## Strain along [0001] under uniaxial stress and the volume per atom of WSe2 (P6_3/mmc)

The search described here concerns the strain along [0001] under uniaxial stress at which the volume per atom of WSe2 (P6_3/mmc) attains 18.654 Å³, allowing a deviation of 0.030 Å³. It relies on calculations with GFN1-xTB, run in tblite 0.8.0. Calculations can be performed only at the following settings: -3.6, -2.4, -1.2 and 0 %.

The search begins at 0 %, where the result is 18.850 Å³.

The result so far is too high. The relation that stretching a crystal usually gives it more volume determines the side on which the search continues, and the calculation at -2.4 % yields 18.462 Å³.

A straight line fitted to the last two values meets the target at approximately -1.2 %. The run at -1.2 %, the setting closest to this estimate, returns 18.651 Å³.

This agrees with the target within the tolerance, so no further calculation is required.